This search goes through 11 crystals of space group R-3m for a Debye temperature of 406 K, within 10 K. PET-MAD-S 1.6 calculations in UPET 0.3.1 treat one candidate at a time. Candidates with their known mean atomic mass:

```
candidate  mean atomic mass (u)
Hf3MoC4                    84.9
MgSn2As2                   82.3
CsRbBr2                    94.5
Hf2Ti3C5                   56.1
GaAs                       72.3
MgSiAs2                    50.6
YHf2                      148.6
Zn2TeSe                    84.3
In2TeSe                   109.1
TiTaSi2                    71.2
Tl2CS                     113.2
```

For crystals of space group R-3m, earlier results link a higher mean atomic mass to a lower Debye temperature in most cases, which helps pick the next candidate.

1. GaAs comes first. Its Debye temperature is 311 K.
2. The result falls short of the target, so a crystal with a lower mean atomic mass follows. MgSiAs2, with 50.6 u, gives 403 K.

This is the crystal that was looked for, so the search ends.